## Finding a band gap match among crystals that contain osmium

Goal: among 10 crystals that contain osmium, find one with a band gap of 0.730 eV, within 0.100 eV. Band gap is calculated one candidate at a time with HSE06@PBE in GPAW 26.7.0. The crystal structures used here had been relaxed with PBEsol.

Available beforehand: mean atomic mass for every candidate.

| candidate | structure | mean atomic mass (u) |
|---|---|---|
| OsP4 | P2_1/c | 63 |
| OsSbS | P2_1/c | 115 |
| OsSnTe | Pmn2_1 | 146 |
| Os4Si3Ge | R3 | 115 |
| Ca2OsH6 | Fm-3m | 31 |
| OsGe | P2_13 | 131 |
| Sr2OsH6 | Fm-3m | 41 |
| Mg2OsH6 | Fm-3m | 27 |
| OsAs2 | Pnnm | 113 |
| Ba2OsH6 | Fm-3m | 52 |

Earlier results on crystals that contain osmium show a trend: where mean atomic mass is higher, band gap is mostly smaller. Candidates are chosen with this in mind. First candidate: Os4Si3Ge. Band gap: 0.889 eV. This is too high, so a crystal with a higher mean atomic mass comes next: OsGe, whose mean atomic mass is 131 u. It gives 0.796 eV. The result is close enough to 0.730 eV, so this crystal is the one. Search finished.